Which of 10 crystals of space group P4/mmm has a longitudinal speed of sound of 5.4 km/s, within 0.2 km/s? Candidates are calculated one by one with MACE-MPA-0 in MACE 0.3.16. Earlier calculations supply volume per atom for all candidates, listed below.

```
candidate,volume per atom (Å³)
YPbPS,24.814
FeCo2Ni,11.263
TiTaIr2,15.441
NaLuBiI,31.578
WMoTe2O12,14.091
CoRu7,13.640
GaAuBi2,25.158
BaSr2Ru3O9,12.877
Al4CuRh,16.612
NbMo,16.923
```

Earlier results on crystals of space group P4/mmm show a trend: where volume per atom is larger, longitudinal speed of sound is mostly lower. Candidates are chosen with this in mind.

Starting with GaAuBi2, the longitudinal speed of sound comes out as 2.4 km/s. This lies below the target. A crystal with a smaller volume per atom is tried next: CoRu7, at 13.640 Å³. The result is 6.9 km/s. The last two points, joined by a straight line, reach the target at volume per atom ≈ 17.479 Å³. Next NbMo (16.923 Å³): 6.0 km/s. The result is above target, so YPbPS, with a larger volume per atom of 24.814 Å³, is next. It gives 4.4 km/s. After four runs, the search stops here. The trend in the results and the search rule place the wanted volume per atom between 16.923 Å³ and 24.814 Å³, and no untried crystal has a value there. The nearest was NbMo's, at 6.0 km/s.